# Screening lithium-doped crystals that contain oxygen by substitution energy

The task is to find, among 10 lithium-doped crystals that contain oxygen, one whose substitution energy is -2.6 eV within 0.1 eV. The substitution energy comes from PET-OMat-S calculations in UPET, run for one candidate at a time. Earlier calculations give the change in volume per atom for every candidate, listed below.

| candidate | crystal structure | defect | change in volume (%) |
|---|---|---|---|
| Bi2SeO2 | I4/mmm | Li-doped, cell of 25 atoms | -0.82 |
| Na3BiO4 | P2/c | Li-doped, cell of 32 atoms | -1.61 |
| Mg4ZnO5 | R-3m | Li-doped, cell of 40 atoms | 0.22 |
| ZnO | rock salt | Li-doped, cell of 32 atoms | -1.17 |
| MgSnO3 | R-3 | Li-doped, cell of 40 atoms | 0.61 |
| ScZnAlO4 | R3m | Li-doped, −3% biaxial strain in the (0001) plane, cell of 28 atoms | -0.47 |
| La2CuO4 | Cmce | Li-doped, cell of 28 atoms | -1.84 |
| CdAl2O4 | spinel | Li-doped, cell of 28 atoms | -2.61 |
| MgZnO2 | P3m1 | Li-doped, cell of 32 atoms | -0.71 |
| Mg3Zn2CdO6 | P31m | Li-doped, cell of 36 atoms | -0.48 |

In earlier results for lithium-doped crystals that contain oxygen, the change in volume per atom and the substitution energy mostly rise together. A larger change in volume per atom therefore points to a higher substitution energy, and that guides the choice.

The search begins with Li-doped ZnO, which gives -0.9 eV. The last result lies above the target. Going to a smaller change in volume per atom, the choice is Li-doped La2CuO4 with -1.84 %, giving -2.6 eV. That is within the tolerance, so this crystal is the one being looked for.